Which of 12 crystals of four elements has a band gap of 4.2 eV, within 0.2 eV? We calculate the band gap one candidate at a time with DD-PBE0 in VASP 6.6.1. Geometries were taken from an earlier relaxation with r2SCAN.

For all candidates, the mean atomic mass is known in advance:

| candidate | structure | mean atomic mass (u) |
|---|---|---|
| Mg2GeSnO6 | R3 | 33.59 |
| Ba2TiPbO6 | Fm-3m | 62.57 |
| Al2Ga2SbAs3 | Amm2 | 67.49 |
| HfTiN2O | I4mm | 54.07 |
| Ba2ZrTiO6 | Fm-3m | 50.97 |
| Ga2TeSeS | Cc | 75.62 |
| NaMg2AlTe4 | I-42m | 76.12 |
| Mg2AlAuTe4 | I-42m | 97.87 |
| TiZn2SnO6 | R3 | 39.33 |
| Ba2HfTiO6 | Fm-3m | 59.70 |
| Al2Ga2SbP3 | Amm2 | 51.01 |
| Ca3HfTiO7 | I4mm | 38.22 |

In crystals of four elements, a smaller band gap mostly goes with a higher mean atomic mass, according to earlier results. This guides the search.

We calculate Mg2GeSnO6 first and get 6.1 eV. This is too high, so we pick a crystal with a higher mean atomic mass: HfTiN2O, at 54.07 u. It gives 2.0 eV. The linear estimate is a mean atomic mass of about 43.08 u. The closest remaining candidate is TiZn2SnO6, at 39.33 u, which gives 4.7 eV. Too high. Next is Ba2ZrTiO6, whose mean atomic mass is higher, at 50.97 u. The result is 4.1 eV. This crystal fits, and the search is done after four runs.